**Screening films that contain silver for a given value of electron affinity**

The task is to find, among 14 films that contain silver, a crystal whose electron affinity lies within 0.1 eV of 3.6 eV. Candidates are calculated one after the other with r2SCAN in VASP 6.6.1. The table below collects the mean nearest-neighbour distance of the candidates, as found in earlier calculations.

| candidate | crystal structure | film | mean nearest-neighbour distance (Å) |
|---|---|---|---|
| AlAgO2(010) | Pna2_1 | 10.3 Å | 1.874 |
| BaAgAs(11-20) | P6_3/mmc | 4.6 Å | 2.778 |
| Zn2AgBO4(100) | I-42m | 7.1 Å | 1.700 |
| ZnInAgTe3(010) | Cm | 6.7 Å | 2.663 |
| Ag2CO3(001) | P2_1/m | 9.8 Å | 1.573 |
| SrAgAs(11-20) | P6_3/mmc | 4.4 Å | 2.758 |
| LuAgSe2(001) | P2_12_12_1 | 6.7 Å | 2.557 |
| CdAg2SiTe4(100) | I-42m | 6.3 Å | 2.613 |
| Na2AgCl3(001) | – | 8 Å, Na at the surface | 2.717 |
| Ag2S(010) | Cmcm | 13.9 Å | 2.422 |
| SrAgSF(100) | P4/nmm | 6.1 Å | 2.446 |
| AgCl(001) | rock salt | 21.8 Å | 2.755 |
| GaAgO2(11-20) | R-3m | 9.0 Å | 1.961 |
| CuAgS(010) | Pnma | 5.9 Å | 2.248 |

Since earlier results for films that contain silver show that those with a larger mean nearest-neighbour distance mostly have a smaller electron affinity, the mean nearest-neighbour distance of each candidate offered a guide to where its electron affinity would lie.

The first result is that of Na2AgCl3(001): 2.5 eV.

This is too low, so a crystal with a smaller mean nearest-neighbour distance is next: CuAgS(010), whose mean nearest-neighbour distance is 2.248 Å. It gives 3.6 eV.

The search ends here, as this crystal is the one that was looked for.